For CuPt (P4/mmm), the pressure giving a minimum optical phonon frequency of 179 cm⁻¹ within 1 cm⁻¹ is located with PBEsol calculations in VASP 6.6.1. Results can be obtained at 0, 3, 6, 9 and 12 GPa and at no intermediate or additional settings.

At 0 GPa, a value of 168 cm⁻¹ is obtained. With the end of the range already tried and found too low, the remaining settings all lay on one side. Of these, 3 GPa was chosen next. It gave 175 cm⁻¹.

A straight line through the last two runs reaches the target at about 4.7 GPa. The nearest available setting is 6 GPa, which gives 181 cm⁻¹. No setting meets the target. The target of 179 cm⁻¹ lies between the results for the neighbouring settings 3 GPa and 6 GPa, but neither result is within the tolerance. The closest is 6 GPa, with 181 cm⁻¹. A straight-line interpolation between the two reaches the target at about 5.0 GPa.

Listed below are all of the runs mentioned, in the order in which they were performed.

```
pressure (GPa)  min. optical phonon at Γ (cm⁻¹)
0                                           168
3                                           175
6                                           181
```